# In-plane stress of SiSe2 (Ibam) as a function of biaxial strain in the (001) plane

The runs below seek the biaxial strain in the (001) plane at which SiSe2 (Ibam) has an in-plane stress of -0.444 GPa, within 0.080 GPa. All of them were carried out with r2SCAN+D3(BJ) in VASP. The settings available for runs are -3, -1.5, +1.5 and +3 %, and each run uses exactly one of them.

Starting at -3 %, the value obtained is -1.031 GPa. The result up to here was too low. Given that more stretching needs more tensile stress, the appropriate next setting was +1.5 %, and it gave 0.336 GPa. A straight line through the last two runs reaches the target at about -1.1 %. The nearest available setting is -1.5 %, and the run there gives -0.443 GPa. The value of -0.443 GPa obtained at -1.5 % meets the target, so the search stops here after three runs.